# Biaxial strain in the (0001) plane as a control on the Poisson's ratio of LiRhO2 (R-3m)

For LiRhO2 (R-3m), we search for the biaxial strain in the (0001) plane that yields a Poisson's ratio of 0.3398 within 0.0006, running PBEsol calculations in Quantum ESPRESSO. Only the settings -3, -2, -1 and 0 % enter the calculations, so the answer must come from among them.

We begin at 0 % and obtain 0.3275. With the first run at the edge of the range and its value too low, every remaining candidate lies on one side. The search turns to −1 % and obtains 0.3322. The linear estimate from the last two runs points to about −2.6 %. We run the nearest available setting, −3 %, and obtain 0.3394. With this result inside the tolerance, the search concludes.